Screening crystals that contain aluminium by Young's modulus

The question is which of 9 crystals that contain aluminium has a Young's modulus of 57.54 GPa, within 4.00 GPa. The Young's modulus is calculated for one candidate at a time with PBEsol in VASP 6.6.1.

The formation energy of each candidate is known from earlier calculations and is listed below.

```
candidate             structure  formation energy (eV/atom)
Al4Sb3P                   P-43m                     −0.1808
LaAlO3         cubic perovskite                     −3.4493
AlGaIn2Bi2As2              Pmm2                     −0.0455
AlPS4                       I-4                     −0.5847
LaAlSi                   I4_1md                     −0.7058
KAlC2O6                     R-3                     −2.0369
Al4As3N                    Pmm2                     −0.5081
ScAlIn2O6                P4/mmm                     −1.8690
AlGaIn2Sb4                 Pmm2                     −0.0804
```

For crystals that contain aluminium, those whose formation energy is higher have mostly had a Young's modulus that is lower, according to earlier results. That guides which candidate comes next.

I start with KAlC2O6, which gives 95.00 GPa.

Too high, so I pick ScAlIn2O6, whose formation energy is higher at −1.8690 eV/atom. Its result is 152.19 GPa.

The result for ScAlIn2O6 goes against the guide, so formation energy cannot be the only factor. The search continues from here. Since the value is too high, a higher formation energy is needed. LaAlSi has −0.7058 eV/atom and gives 143.63 GPa.

Above target. The next choice is AlGaIn2Bi2As2, with a higher formation energy of −0.0455 eV/atom, giving 57.41 GPa.

This is the crystal that was looked for, so the search ends here.